This page tracks a search among 13 crystals that contain sodium. The goal is a bulk modulus of 185.99 GPa, give or take 6.00 GPa. Candidates are calculated one by one with SevenNet-l3i5 in SevenNet 0.13.0. For each candidate, the formation energy is known from earlier calculations. The table lists these values.

\begin{tabular}{lr}
\hline
candidate & formation energy (eV/atom) \\
\hline
Na2TeO4 (Fddd) & -1.359 \\
Na3Ga2In3N6 (P-6) & 0.149 \\
NaInO (P4/mmm) & -0.894 \\
Na6ZnAl2 (C2/m) & 0.083 \\
Na3TaSb2O9 (P-3m1) & -1.891 \\
KNaTa2O6 (P4/mmm) & -2.653 \\
Ba6Na2BiSbO12 (R-3) & -2.180 \\
Na2ZnTe2 (P2\_1/c) & -0.756 \\
NaTi2BiO6 (P4/mmm) & -2.382 \\
NaTaAs2 (R-3m) & -0.452 \\
Na2BeO2 (I4/mmm) & -1.798 \\
NaLaRu2O6 (P4/mmm) & -1.646 \\
Na2CaZrS4 (Pc) & -1.536 \\
\hline
\end{tabular}

For crystals that contain sodium, earlier results link formation energy and bulk modulus. As the formation energy rises, the bulk modulus usually falls. The choice follows that link.

1. Candidate 1 is Na6ZnAl2. It gives 17.92 GPa.
2. Below target. The next choice is Ba6Na2BiSbO12, with a lower formation energy of −2.180 eV/atom. Its result is 77.46 GPa.
3. This is too low. So we pick a crystal with a lower formation energy: KNaTa2O6, at −2.653 eV/atom. It gives 189.37 GPa.

This crystal matches the target within the tolerance. The search is done.